Screening crystals of space group Pm that contain oxygen for a target effective electron mass

We look among 12 crystals of space group Pm that contain oxygen for one with an effective electron mass of 0.26 mₑ, within 0.04 mₑ. The candidates are calculated one after the other with r2SCAN, using VASP.

The table below lists the band gap of each candidate, taken from earlier calculations.

<table>
<tr><th>candidate</th><th>band gap (eV)</th></tr>
<tr><td>ZrSi2GeO8</td><td>2.0</td></tr>
<tr><td>Zr3Si4SnS2O14</td><td>2.3</td></tr>
<tr><td>HfSi2GeO8</td><td>2.6</td></tr>
<tr><td>TiSi2GeO8</td><td>1.8</td></tr>
<tr><td>Mg2ZnCdO4</td><td>1.6</td></tr>
<tr><td>La3In4BiO12</td><td>3.5</td></tr>
<tr><td>MgCdO2</td><td>1.1</td></tr>
<tr><td>ZrTi2GeO8</td><td>3.4</td></tr>
<tr><td>ZrHfSn2O8</td><td>3.6</td></tr>
<tr><td>Mg2ZnCd5O8</td><td>0.6</td></tr>
<tr><td>LaLu2YO6</td><td>4.1</td></tr>
<tr><td>MgZn6CdO8</td><td>1.2</td></tr>
</table>

The choice is guided by earlier results for crystals of space group Pm that contain oxygen, in which those with a larger band gap mostly have a larger effective electron mass as well.

Starting with La3In4BiO12, we obtain an effective electron mass of 1.10 mₑ. As the result lies above the target, the next choice is Mg2ZnCdO4, with a smaller band gap of 1.6 eV. It gives 0.26 mₑ. That matches the target, 0.26 mₑ, and the search ends here.